Using the unnamed code with PBE, we determine the share of Si replaced by Sn at which the bulk modulus of SiGe (zinc blende) comes to 50.2 GPa, allowing a tolerance of 1.0 GPa. Runs are limited to 0, 25, 50, 75 and 100 %, and no intermediate settings are available.

A first calculation is made at 0 % and gives 73.9 GPa. At the extreme setting used first, the value was too high. Settings on one side are therefore the only ones left, and 50 % was tried next. It gave 56.9 GPa. The last two results define a straight line that meets the target at about 70 %. At 75 %, the nearest setting available, the value is 50.5 GPa. The deviation from the target is now within the tolerance. In all, three runs were made.